Finding the right strain along [0001] under uniaxial stress for a chosen transverse strain in Y2InN3 (P-3m1)

Calculations with PBE, run in Quantum ESPRESSO, are used here to find the strain along [0001] under uniaxial stress that brings the transverse strain of Y2InN3 (P-3m1) to -0.392 % within 0.040 %. The calculations can only be run at a fixed set of settings: -2, -1, +1 and +2 %.

A first calculation is made at +1 %. It returns -0.195 %. The result so far is too high, and physics points the way: a crystal that is stretched in one direction usually shrinks across it. Moving accordingly to +2 % gives -0.369 %. That meets the target within the tolerance, so no further runs are needed.